Let me now determine at which biaxial strain in the (111) plane the volume per atom of ZnCuRh4O8 (F-43m) equals 11.186 Å³ to within 0.020 Å³. I calculate it with PBE, running Quantum ESPRESSO. My calculations are limited to the following settings: -3.6, -2.4, -1.2 and 0 %.

I begin at 0 %, which gives 11.427 Å³. The current result is too high. I use the fact that stretching a crystal usually gives it more volume, so -2.4 % is the natural next step. It gives 11.179 Å³. The result lies within the tolerance of the target, so I am done after two runs.